**Which strain along [0001] under uniaxial stress gives GaInN2 (R3m) the bulk modulus we want?**

Using PBEsol in Quantum ESPRESSO, I look for the strain along [0001] under uniaxial stress at which the bulk modulus of GaInN2 (R3m) equals 142.10 GPa, within 0.90 GPa. You can choose among -1.5, 0, +1.5 and +3 %, since these are the settings at which runs can be done.

Starting at 0 %, I obtain 155.48 GPa. I am above the target and do not yet know in which direction to go. At -1.5 % I get 161.40 GPa. Drawing a straight line through the last two results, I expect the target near +3.4 %. I run the closest available setting, +3 %, and get 142.41 GPa. That is within the tolerance, which ends the search.